We search 13 crystals that contain sulfur for a volume per atom of 17.705 Å³, within 0.600 Å³, calculating one candidate after another with PBE in Quantum ESPRESSO 7.5.

Here is the mean atomic mass of every candidate, which we know beforehand.

```
candidate	structure	mean atomic mass (u)
GePbSeS	P4/mmm	97.7
LaYNi2S6	P4/mmm	53.8
MgIn2S4	spinel	54.6
Mg3Se2S	Imm2	43.8
CoSO4	Cmcm	25.8
Cd2SeS	Pmn2_1	84.0
Rb8Se3S	Pm-3m	79.4
Cu4SeSO10	Cm	32.8
Ni4GeS8	F-43m	43.4
ZrTi3S2O6	C2/m	32.9
TaTeS	F-43m	113.5
Zn3WS6	Fm-3m	57.2
KLiSO4	P6_3	20.3
```

We can use what is known for crystals that contain sulfur. In earlier results, those with a higher mean atomic mass mostly had a larger volume per atom, so that is how we pick.

1. For Zn3WS6, the first candidate, the volume per atom is 21.407 Å³.
2. Too high, which points to a lower mean atomic mass. Ni4GeS8, at 43.4 u, gives 17.633 Å³.

The search stops with this crystal, since it is the one we were looking for.